Finding the pressure that gives Zn (hcp) the wanted Fermi velocity

For Zn (hcp), we look for the pressure at which the Fermi velocity comes to 14.66 ×10⁵ m/s, allowing 0.02 ×10⁵ m/s either way. We use PBE+D3(BJ) in Quantum ESPRESSO 7.5 for each calculation. One practical point before we go on: calculations can be done only at 0, 2, 4, 6 and 8 GPa.

The first run, at 2 GPa, gives 14.53 ×10⁵ m/s. Since the value is too low and we do not yet know which way to go, we add a run at 0 GPa, which gives 14.36 ×10⁵ m/s.

With a straight line through the two latest results, we expect the target near 3.5 GPa. The nearest setting we have is 4 GPa, and there we get 14.65 ×10⁵ m/s. Good, that lies within the tolerance of the target value. The search ends here.